The question is which of 13 crystals of space group I4/mmm reaches a volume per atom of 16.32 Å³, with a tolerance of 1.00 Å³. Candidates are calculated individually with PBE in CP2K.

The following table gives the known mean atomic mass of each candidate.

```
candidate,mean atomic mass (u)
Cr2Tl,102.8
Co4NiSi10,38.4
AlFe2W,80.6
Ba2ZrTe4,125.2
Ba2HfTe4,137.7
Ca4Sb2O,60.0
CeCo2Si2,62.8
Bi4P,173.4
Nb2PbAs2O9,49.1
SrPd2Ge2,89.1
Y4Sb2O,87.9
MoSi2,50.7
Li3Al,12.0
```

To steer the search, the trend from earlier results for crystals of space group I4/mmm is used. Where the mean atomic mass is higher, the volume per atom is mostly larger as well. The first candidate is Bi4P, with a volume per atom of 29.10 Å³. The value exceeds the target, so the search moves to a lower mean atomic mass. Ba2ZrTe4, at 125.2 u, gives 39.65 Å³. The result for Ba2ZrTe4 moved away from the target, against the rule of thumb, so mean atomic mass alone does not decide the outcome. The search continues. Since the value is above the target, a crystal with a lower mean atomic mass is chosen next. This is Li3Al (12.0 u), which gives 16.94 Å³. This is within the tolerance. The search ends after three runs with this crystal.